**Finding the biaxial strain in the (10-10) plane that gives SiC (P3m1) a chosen volume per atom**

The aim is to find the biaxial strain in the (10-10) plane at which SiC (P3m1) has a volume per atom of 9.970 Å³, within 0.040 Å³. The runs were made with PBEsol in VASP. For this question the available settings are -2.4, -1.2, 0, +1.2 and +2.4 %. No other values can be computed.

The result of the first run, at 0 %, is 10.353 Å³. Here the value is too high, and stretching a crystal usually gives it more volume. This points to −2.4 % as the next setting, which yields 9.950 Å³. The target, 9.970 Å³, is reached within the tolerance, so the search ends.